Using MACE-MPA-0+D3(BJ) in MACE 0.3.16, we calculated the density for one candidate at a time in order to find which of 9 crystals of three elements reaches 6.4 g/cm³ within 0.2 g/cm³. The mean atomic mass of every candidate is known in advance and is given in the following table.

| candidate | structure | mean atomic mass (u) |
|---|---|---|
| TaNbN2 | Imm2 | 75.5 |
| AlBN2 | Pmn2_1 | 16.5 |
| Mo2SeS3 | Pmm2 | 61.2 |
| TaSbO5 | Pmmm | 54.7 |
| In8SeS7 | R3m | 76.4 |
| Al4GaN5 | Imm2 | 24.8 |
| In2PN | Pmc2_1 | 68.7 |
| Ba2Ta2O7 | Fd-3m | 68.1 |
| LiAlS2 | P-4m2 | 24.5 |

Earlier data for crystals of three elements suggest that the mean atomic mass and the density vary together: where the mean atomic mass is higher, the density is mostly higher as well. The choice of candidates followed this pattern. AlBN2 was calculated first, with a density of 3.4 g/cm³. With the result below the target, the search moved to TaSbO5, whose mean atomic mass is higher at 54.7 u, and obtained 6.4 g/cm³. As the value lies within the tolerance, this is the crystal sought, found after two runs.